Our target is a density of states near the Fermi level of 0.62 states/eV per atom for ZrHfCo4Si4 (C2/m), within 0.01 states/eV per atom. We vary the biaxial strain in the (100) plane and calculate each setting with PBE in VASP 6.6.1. At present the workflow accepts just the settings -0.75, 0, +0.75 and +1.5 %.

We start at 0 % and get 0.54 states/eV per atom. This is too low, and one run does not show which way to go, so we make a second run at +0.75 %. It gives 0.58 states/eV per atom. A straight line through the last two runs reaches the target at about +1.50 %. The nearest available setting is +1.5 %, and it gives 0.62 states/eV per atom. The value is close enough to 0.62 states/eV per atom, so no further runs follow.